# Picking one of the crystals that contain selenium by its transverse speed of sound

Out of 15 crystals that contain selenium, I wanted one whose transverse speed of sound came to 3.202 km/s within 0.100 km/s. I ran PBEsol calculations in Quantum ESPRESSO, one candidate after another.

For every candidate the mean atomic mass was already available, as listed below.

```json
[
  {"candidate": "Sr4Se3S (Pm-3m)", "mean atomic mass (u)": 77.43},
  {"candidate": "TiSiSe (P4/nmm)", "mean atomic mass (u)": 51.64},
  {"candidate": "CaSeO4 (I4_1/a)", "mean atomic mass (u)": 30.51},
  {"candidate": "Ca4Se3O (Pm-3m)", "mean atomic mass (u)": 51.65},
  {"candidate": "HgCdSe2 (R3m)", "mean atomic mass (u)": 117.74},
  {"candidate": "FeSeS (Pmn2_1)", "mean atomic mass (u)": 55.63},
  {"candidate": "HfSnSe (P4/nmm)", "mean atomic mass (u)": 125.39},
  {"candidate": "Y4Se3S (Pm-3m)", "mean atomic mass (u)": 78.07},
  {"candidate": "InAgSe2 (R-3m)", "mean atomic mass (u)": 95.16},
  {"candidate": "La2SeO2 (P-3m1)", "mean atomic mass (u)": 77.76},
  {"candidate": "BaPb3Se4 (Pm-3m)", "mean atomic mass (u)": 134.35},
  {"candidate": "GaInCdSe4 (I-4)", "mean atomic mass (u)": 87.55},
  {"candidate": "K4TeSe (P4/mmm)", "mean atomic mass (u)": 60.49},
  {"candidate": "ZnBeSe2 (P-4m2)", "mean atomic mass (u)": 58.08},
  {"candidate": "MgZn5Se6 (P3m1)", "mean atomic mass (u)": 68.75}
]
```

Among crystals that contain selenium, earlier results showed mean atomic mass and transverse speed of sound mostly moving in opposite directions: a higher mean atomic mass usually meant a lower transverse speed of sound. This guided the choice.

My first pick was K4TeSe, with a result of 1.758 km/s. That was too low, so I took a crystal with a lower mean atomic mass next: CaSeO4, with a mean atomic mass of 30.51 u. It gave 3.166 km/s. That matched the target of 3.202 km/s within the tolerance, which made this crystal the answer.